### Finding a crystal with the right ionisation energy among films with (10-11) faces

The question here is which of 12 films with (10-11) faces has an ionisation energy of 3.810 eV, within 0.200 eV. We calculate the ionisation energy one candidate at a time with HSE06@PBE in GPAW 26.7.0. The crystal structures were relaxed beforehand with PBEsol, and these calculations start from those structures.

Each candidate's band gap is already known from earlier calculations, and the table collects them:

| candidate | crystal structure | film | band gap (eV) |
|---|---|---|---|
| SrSb2O6(10-11) | P-31m | 10.5 Å | 3.913 |
| Li2ZrN2(10-11) | P-3m1 | 10.0 Å | 2.433 |
| Ga2O3(10-11) | R-3c | 8.3 Å | 3.675 |
| C(10-11) | R-3 | 4.0 Å, H-capped | 4.488 |
| CaCd2Sb2(10-11) | P-3m1 | 7.1 Å | 1.399 |
| Al2O3(10-11) | R-3c | 5.9 Å | 6.870 |
| NaNbO3(10-11) | R-3 | 17.7 Å | 5.818 |
| La2O3(10-11) | P-3m1 | 11.8 Å | 2.164 |
| AlGaO3(10-11) | R-3 | 16.1 Å | 4.576 |
| Y2TeO6(10-11) | R-3 | 9.8 Å | 4.732 |
| SrCd2As2(10-11) | P-3m1 | 3.4 Å | 1.382 |
| Si(10-11) | P6_3/mmc | 10.3 Å, H-capped | 1.518 |

To choose the next candidate, we lean on earlier results for films with (10-11) faces, which show that those with a larger band gap mostly have a higher ionisation energy. Our first choice is La2O3(10-11), and we get 3.144 eV. With the value below the target, Ga2O3(10-11) is tried next for its larger band gap of 3.675 eV. The result is 8.741 eV. Linearly, the last two results point to a band gap near 2.344 eV. The closest candidate still open is Li2ZrN2(10-11) at 2.433 eV, which gives 4.240 eV. Here is where the search stops. The rule that guided us, together with everything computed so far, puts the band gap we need somewhere between 2.164 eV and 2.433 eV, and none of the remaining candidates lies in that range. The nearest result came from Li2ZrN2(10-11), with 4.240 eV, compared with the target of 3.810 eV.